**Setting the band gap of Na5InS4 (P2_1/m) by adjusting the share of S replaced by Se**

Using vdW-DF-cx in SIESTA, I searched for the share of S replaced by Se at which Na5InS4 (P2_1/m) has a band gap of 1.524 eV, within 0.020 eV. Settings other than 0, 37.5, 50, 87.5 and 100 % could not be run, so only those values are covered.

A first run at 37.5 % yields 1.789 eV. Since the value is too high and a single point gives no direction, I tried 0 % next, which gives 1.986 eV. Linearly, the last two runs point to about 88 %. I used 87.5 %, the nearest setting, and got 1.535 eV. Close enough: the result is within tolerance, and three runs were needed in total.